## Screening of crystals that contain germanium for a chosen value of the minimum direct gap

Which of 9 crystals that contain germanium reaches a minimum direct gap of 4.0 eV within 0.1 eV? I address this with LDA calculations in GPAW 26.7.0, one candidate after another. From earlier calculations, I have the following values of mean nearest-neighbour distance for the candidates.

```json
[
  {"candidate": "SiGe2SnO8 (Imm2)", "mean nearest-neighbour distance (Å)": 1.84},
  {"candidate": "GeSnTe2 (R3m)", "mean nearest-neighbour distance (Å)": 2.95},
  {"candidate": "GeO2 (I4_1/amd)", "mean nearest-neighbour distance (Å)": 1.87},
  {"candidate": "Ge2SnTe2Se (P3m1)", "mean nearest-neighbour distance (Å)": 2.82},
  {"candidate": "GeSiC2 (P3m1)", "mean nearest-neighbour distance (Å)": 1.91},
  {"candidate": "Zr2GeSnO8 (Cmm2)", "mean nearest-neighbour distance (Å)": 1.97},
  {"candidate": "KGe3P3 (Pmc2_1)", "mean nearest-neighbour distance (Å)": 2.45},
  {"candidate": "Si2GeN4 (P2_1/m)", "mean nearest-neighbour distance (Å)": 1.74},
  {"candidate": "ZrGeSn2O8 (Cmm2)", "mean nearest-neighbour distance (Å)": 1.96}
]
```

Among crystals that contain germanium, a larger mean nearest-neighbour distance has mostly gone with a smaller minimum direct gap in earlier results, and I rely on this to choose among the candidates.

For the first candidate, Zr2GeSnO8, the calculation gives 2.6 eV. Since the value is too low, the next candidate should have a smaller mean nearest-neighbour distance. I take Si2GeN4 (1.74 Å), which yields 4.0 eV. The value agrees with 4.0 eV within the tolerance, so this crystal is the answer to the search.